To find which of 8 crystals of three elements reaches a maximum atomic spin moment of 1.595 μB within 0.070 μB, calculations with PBE in FLEUR are made candidate by candidate. Before these calculations, the structures were relaxed with another method, PBEsol.

Earlier calculations provide the density of states near the Fermi level for every candidate, as collected in the following table.

\begin{tabular}{lrr}
\hline
candidate & structure & DOS within 0.2 eV of the Fermi level (states/eV per atom) \\
\hline
MnCo2Pt & Pmmm & 1.548 \\
CrFeSb2 & P-3m1 & 0.770 \\
LaTiGe & P4/nmm & 1.220 \\
Co2MoGe & Heusler & 1.481 \\
MnCo2Si & Heusler & 0.300 \\
Fe2Co3Pd3 & P-4m2 & 0.712 \\
ScVAs2 & R-3m & 0.952 \\
CoNi2Pt & R-3m & 1.191 \\
\hline
\end{tabular}

The choice is guided by earlier results for crystals of three elements: in these, a higher density of states near the Fermi level mostly comes with a smaller maximum atomic spin moment.

To begin with, Fe2Co3Pd3 is calculated and yields 3.019 μB.

Too high a result calls for a higher density of states near the Fermi level, and LaTiGe, with 1.220 states/eV per atom, gives 0.173 μB.

Taking a straight line through the last two results, a density of states near the Fermi level of about 0.966 states/eV per atom should meet the target. This makes ScVAs2, at 0.952 states/eV per atom, the next choice, and it gives 1.544 μB.

Since this is within the tolerance of the target value, this crystal is the one that was looked for, found after three runs.